Which of 13 crystals with the wurtzite structure has a minimum direct gap of 4.602 eV, within 0.300 eV? I calculate the minimum direct gap one candidate at a time with r2SCAN+rVV10 in VASP.

Earlier calculations give the volume per atom of each candidate:

```
candidate  volume per atom (Å³)
ZnO                      11.788
InP                      25.480
InAs                     28.177
BP                       11.599
SnSe                     33.542
SiC                      10.297
CdTe                     34.746
BN                        5.900
AlN                      10.351
AlSb                     29.325
BeS                      14.412
BeO                       6.840
PbO                      21.097
```

Among crystals with the wurtzite structure, a larger volume per atom has mostly gone with a smaller minimum direct gap in earlier results. This guides which candidate I try next.

I start with AlSb, which gives 1.379 eV. Too low. I pick PbO, with a smaller volume per atom of 21.097 Å³, and get 2.146 eV. That is too low, so I turn to a crystal with a smaller volume per atom: ZnO, at 11.788 Å³. It gives 1.180 eV. The result of ZnO moved away from the target, against the rule of thumb, so the volume per atom is not all that counts. Since the value falls short, I move to a smaller volume per atom and choose BN (5.900 Å³). The result is 8.943 eV. From a straight line through the two latest results, the target lies near a volume per atom of 9.193 Å³. SiC, with 10.297 Å³, is closest and gives 4.463 eV. This is the crystal I was looking for, so the search ends here.